Which of 16 crystals of three elements has a density of 6.4 g/cm³, within 0.3 g/cm³? To find out, we calculate the density of one candidate after another with MACE-MPA-0 in MACE. The following table lists the candidates together with their known mean atomic mass.

| candidate | structure | mean atomic mass (u) |
|---|---|---|
| Ga4InSb5 | I-4 | 100.3 |
| ZnGeO2 | P4/nmm | 42.5 |
| CrWP4 | Cm | 60.0 |
| Fe2Co3Pt | Cmmm | 80.6 |
| InCuO2 | P-6m2 | 52.6 |
| AgAu2Pt3 | C2 | 181.2 |
| KNbO3 | P4mm | 36.0 |
| HfCdO3 | cubic perovskite | 67.8 |
| Mn5CdSe6 | C2/m | 71.7 |
| Y3InN | Pm-3m | 79.1 |
| CoNiSn4 | P4/nmm | 98.7 |
| Nb7MoN8 | Pmmm | 53.6 |
| MgGe2B2 | Pnnm | 38.2 |
| InCoSn2 | P-6m2 | 102.8 |
| ZrSnO4 | I4_1/a | 45.7 |
| CaZnO2 | Pmmn | 34.4 |

For crystals of three elements, previous results indicate that the density is mostly higher where the mean atomic mass is higher. This trend is used to choose candidates. We start with AgAu2Pt3, which gives 18.1 g/cm³. Since the value is too high, the next candidate is InCuO2, with a lower mean atomic mass of 52.6 u. Its result is 6.4 g/cm³. This crystal therefore meets the requirement, which completes the search.